Calculations with PET-OMAD-S in UPET 0.3.1 are used to determine the share of Li replaced by Na at which Li2O (antifluorite) has a mean nearest-neighbour distance of 2.41 Å, to within 0.02 Å. Calculations are available only at the following settings: 0, 25, 50, 87.5 and 100 %.

The first run, at 0 %, gives 1.98 Å.

A value that is too low at the very end of the range leaves only one direction open. The search accordingly moves to 50 %, where the result is 2.24 Å.

A linear estimate from the last two results places the target near 83 %. We therefore run at 87.5 %, the closest available setting, and obtain 2.33 Å.

The change was in the right direction but too small, so we go on to 100 % and obtain 2.40 Å.

The value falls within the tolerance, and the search stops here, having used four runs.